### Exercise: choosing from crystals of space group C2/m by band gap

The exercise asked which of 9 crystals of space group C2/m had a band gap of 1.161 eV, within 0.200 eV. The band gap was calculated with PBE in GPAW with local orbitals, one candidate at a time. Before these calculations, the crystal structures had been relaxed with PBEsol.

The mean atomic mass of each candidate was already known and was listed in the table below.

```
candidate  mean atomic mass (u)
Ti3SiSe8                  66.95
Ga2O3                     37.49
Sc2Si2O7                  23.46
Al2O3                     20.39
ScInO3                    41.55
Ge3Sn                     84.15
In2IBr                   109.11
ScInN2                    46.95
AlInO3                    37.96
```

The choice was guided by earlier results for crystals of space group C2/m: among them, a higher mean atomic mass mostly came with a smaller band gap.

A first run was made for AlInO3, giving 2.050 eV. Being too high, the result led to the choice of ScInN2, a crystal with a higher mean atomic mass of 46.95 u, which yielded 1.647 eV. From the last two results, a linear estimate gave a mean atomic mass of about 57.79 u. Of those not yet calculated, Ti3SiSe8 was nearest at 66.95 u. It gave 0.000 eV. The search was closed after three runs. Based on what had been computed and on the rule that steered the choice of candidates, a mean atomic mass between 46.95 u and 66.95 u was expected for the wanted crystal. No untried candidate fell between those bounds. The result nearest to the goal was 1.647 eV, obtained for ScInN2.